The question here is the biaxial strain in the (11-20) plane at which AlP (wurtzite) attains an effective hole mass of 0.80 mₑ, within 0.02 mₑ, and it is answered by calculations with LDA in GPAW 26.7.0. Runs could be performed at -3.6, -2.4, -1.2 and 0 % and at no other settings.

At 0 %, the first run yields 0.44 mₑ. With the first run placed at the extreme end of the range and its result too low, the search could only move in one direction. -2.4 % was therefore tried next, giving 0.49 mₑ. Although the last step moved in the right direction, it fell short, and a run further on at -3.6 % gives 0.81 mₑ. Since this is within the tolerance of the target value, the search was complete after three runs. Between the runs, interpolation gives about -3.56 % as the point where 0.80 mₑ is reached exactly.

In the table that follows, the runs discussed above are given in chronological order.

| strain (%) | hole mass (mₑ) |
|---|---|
| 0 | 0.44 |
| -2.4 | 0.49 |
| -3.6 | 0.81 |